Problem: at which strain along [110] under uniaxial stress does the uniaxial stress of BeSe (zinc blende) reach -3.55 GPa, within 0.30 GPa? Calculations with PBEsol in VASP answer this. The set of settings for which results can be obtained is limited to -2.4, -1.2, +1.2 and +2.4 %.

At +2.4 %, the first run yields 3.07 GPa.
With the value too high, the next setting is chosen on the side indicated by physics: more stretching needs more tensile stress. This gives -1.2 %, with the result -1.70 GPa.
The linear estimate from the last two runs is about -2.6 %. The next run is at the nearest setting, -2.4 %, and gives -3.53 GPa.
The deviation from the target -3.55 GPa is within the tolerance. The search ends here.